At what biaxial strain in the (0001) plane does the strain normal to the plane of Al4GaAs4P (R3m) reach 0.984 %, within 0.100 %? Calculations with PBE in VASP answer this question. The available runs are limited to -2, -1, +1 and +2 %.

The search starts at +1 %, where the value is -0.470 %. The current value is too low. Since a crystal that is stretched in a plane usually gets thinner across it, the setting should move accordingly. The next run uses -2 %. Its value is 0.995 %. The result falls within the tolerance around the target. The search is complete after two runs.